For Mn2SeO (R-3m), we want a volume per atom of 12.248 Å³ (within 0.070 Å³) and ask which pressure gives it. Calculations with PBEsol in Quantum ESPRESSO were used to find out. The runs were limited to 0, 5, 10 and 15 GPa, so no other settings were available to us.

At 0 GPa, the result is 13.245 Å³. So far the value is too high. We know that pressure lowers the volume per atom, so the next step was 5 GPa, which gave 12.691 Å³. From a straight line through the last two runs we expect the target at about 9.0 GPa. The nearest setting is 10 GPa, giving 12.211 Å³. This is close enough to 12.248 Å³, and we are done after three runs.